Among 10 crystals that contain silver, we look for a bulk modulus of 46.37 GPa, within 5.00 GPa. Calculations with PET-OMAD-S in UPET test the candidates one after another. The formation energy of every candidate is known from earlier calculations. Here they are.

| candidate | structure | formation energy (eV/atom) |
|---|---|---|
| AlCu2Ag2 | I4mm | -0.0541 |
| AgAu2Pt3 | Amm2 | 0.0255 |
| Cu3AgPt2 | Amm2 | -0.0363 |
| YAgSn | P-62m | -0.6623 |
| Ag9Pd5 | P3m1 | 0.0039 |
| GaAg2BSeS3 | P1 | -0.3666 |
| AlAgTe2 | I-42d | -0.2809 |
| Zn3CuAg | P3m1 | 0.0072 |
| Li2ScAg2 | C2/m | -0.1407 |
| Li2AgGe | Heusler | -0.2480 |

Earlier results for crystals that contain silver show a trend. Those with a higher formation energy mostly have a higher bulk modulus. This guides the choice.

First up: Zn3CuAg, with a bulk modulus of 94.84 GPa. The value is above the target. Next is Li2AgGe, with a lower formation energy of -0.2480 eV/atom. It gives 51.54 GPa. By a straight line through the last two points, the target needs a formation energy near -0.2785 eV/atom. AlAgTe2 is closest, at -0.2809 eV/atom, and gives 47.47 GPa. It meets the tolerance. This crystal is the answer, found after three runs.